Locating the pressure at which Y2TaNbO8 (Immm) attains a given band gap

At which pressure does the band gap of Y2TaNbO8 (Immm) come to 2.41 eV, within 0.01 eV? This was determined from PBE calculations performed in VASP 6.6.1. Runs are available at 0, 5, 10 and 20 GPa and at no other settings.

The search started at 0 GPa, where the value obtained was 2.31 eV. An extreme setting was used for the first run, and its value fell short of the target. The remaining candidates therefore all lay to one side of it. Moving to 10 GPa gave 2.42 eV. The result is within the tolerance, and no further runs were needed. In total the search took two runs.